Searching point defects in crystals that contain gallium for a target maximum gap near the Fermi level

Which of 14 point defects in crystals that contain gallium has a maximum gap near the Fermi level of 1.349 eV, within 0.100 eV? The maximum gap near the Fermi level is calculated with HSE06 in the unnamed code for one candidate at a time. For each candidate, earlier calculations give the distance to the site's neighbours shown in the table.

```
candidate    crystal structure                      defect  mean distance to neighbours (Å)
Ga4SnSb2Te               I-42m  Bi-doped, cell of 32 atoms                           2.7509
MgGa2SiN4                I-42m  Cd-doped, cell of 40 atoms                           2.1666
AlGaCu2S4                I-42m                      10% Zn                           2.3464
GaSb               zinc blende                    6.25% Ag                           2.6883
ZnGaNO                  Pca2_1   P-doped, cell of 32 atoms                           2.2370
GaCuHg2S4                  I-4                      25% Ag                           2.5314
InGaZnO4                   R3m  Co-doped, cell of 28 atoms                           1.9817
Ca2Ga2O5                  Ima2   P-doped, cell of 36 atoms                           2.3410
GaP                zinc blende  As-doped, cell of 32 atoms                           2.5130
Al4Ga2As3P3               P3m1  Mg-doped, cell of 48 atoms                           2.4910
Ga2Te5                    I4/m                      25% Zn                           2.6749
GaCd2AgTe4               I-42m  Ge-doped, cell of 32 atoms                           2.7449
Ga2TeSe2                I4_1md  Bi-doped, cell of 30 atoms                           2.7150
Ga3InP4                   Amm2  Cd-doped, cell of 32 atoms                           2.4998
```

Earlier results for point defects in crystals that contain gallium show that those with a larger distance to the site's neighbours mostly have a smaller maximum gap near the Fermi level, which guides the choice among these candidates.

To begin with, Cd-doped MgGa2SiN4 is calculated and yields 3.259 eV. Since the result is too high, the next candidate has a larger distance to the site's neighbours. This is Ga2Te5 with 25% Zn, at 2.6749 Å, and it gives 1.343 eV. The crystal thus meets the target within the tolerance, and the search ended.